We search 11 crystals of space group C2/c for a formation energy of −3.2165 eV/atom, allowing a deviation of 0.1000 eV/atom. The calculations, one candidate at a time, use r2SCAN in VASP 6.6.1. Earlier calculations already give the volume per atom for each candidate, as listed in the following table.

```
candidate,volume per atom (Å³)
CaSn2O5,14.07
Sr2InPd2,25.78
Ag2Au,17.39
NaFeSn2O6,13.84
LaNbS4,23.58
LuAlSi2O7,11.30
CaSi2O5,10.07
CaGe2O5,11.46
CaPb2O5,15.49
Sc2Ge2O7,12.54
Li7TaAs4,18.55
```

For crystals of space group C2/c, earlier results suggest that a larger volume per atom mostly goes with a higher formation energy. This trend helps us decide which candidate to try next.

1. We start with Sr2InPd2, whose formation energy comes out as −0.7136 eV/atom.
2. Too high. A crystal with a smaller volume per atom should bring us closer, so we try NaFeSn2O6 with 13.84 Å³, which gives −1.7178 eV/atom.
3. Since we are above the target, the next candidate should have a smaller volume per atom. We choose CaSi2O5, whose volume per atom is 10.07 Å³, and get −3.1524 eV/atom.

This crystal is therefore the one we were looking for, and the search ends here.